I sought, among 8 films with (11-20) faces, a crystal with an ionisation energy of 4.8 eV within 0.1 eV. The ionisation energy was computed with PBE+D3(BJ) in VASP, one candidate at a time. The geometries come from an earlier relaxation with PBEsol.

The table below gives the band gap for each candidate, as obtained in earlier calculations.

| candidate | crystal structure | film | band gap (eV) |
|---|---|---|---|
| CsKBr2(11-20) | P-3m1 | 4.7 Å | 4.35 |
| Ga2In3As2P3(11-20) | R3m | 8.2 Å | 1.20 |
| La2SO2(11-20) | P-3m1 | 8.0 Å | 2.56 |
| Zn3Cd2S5(11-20) | R3m | 3.9 Å | 2.61 |
| ZnSnSbAs(11-20) | R3m | 10.6 Å | 0.37 |
| MgZnO2(11-20) | P3m1 | 9.8 Å | 2.11 |
| AlGa2As3(11-20) | P3m1 | 8.0 Å | 1.02 |
| AlGaInAs3(11-20) | P3m1 | 8.2 Å | 1.09 |

My choice is guided by earlier results for films with (11-20) faces, in which those with a larger band gap mostly also show a higher ionisation energy.

A first calculation, for AlGaInAs3(11-20), gives 5.1 eV. This is too high, so I turned to a crystal with a smaller band gap: ZnSnSbAs(11-20), whose band gap is 0.37 eV. It gives 4.8 eV. This crystal is the one sought, and two runs were enough to find it.